**Finding a crystal with a chosen density of states near the Fermi level among crystals of space group P-4m2 that contain antimony**

The task is to pick from 9 crystals of space group P-4m2 that contain antimony the one whose density of states near the Fermi level comes within 0.009 states/eV per atom of 0.524 states/eV per atom. Calculations with PBE in the unnamed code are run for one candidate at a time.

The table below lists, for each candidate, the volume per atom obtained in earlier calculations.

| candidate | volume per atom (Å³) |
|---|---|
| La2InNiSb4 | 26.48 |
| TiAl2GaSb4 | 30.61 |
| La2GaNiSb4 | 25.57 |
| InAuSb2 | 33.28 |
| LiLa2NiSb4 | 25.15 |
| InBSb2 | 26.47 |
| La2ZnNiSb4 | 25.28 |
| GaSbAs2 | 28.96 |
| AlSbAs2 | 28.53 |

Earlier results give a useful hint here. For crystals of space group P-4m2 that contain antimony, a larger volume per atom mostly goes together with a higher density of states near the Fermi level, so we can use the volume per atom of each candidate to guide the choice.

1. For AlSbAs2, our first candidate, the result is 0.344 states/eV per atom.
2. The value lies below the target, so the next candidate should have a larger volume per atom. We take InAuSb2, with 33.28 Å³, and obtain 0.530 states/eV per atom.

With this result the search ends, since the crystal matches the target of 0.524 states/eV per atom.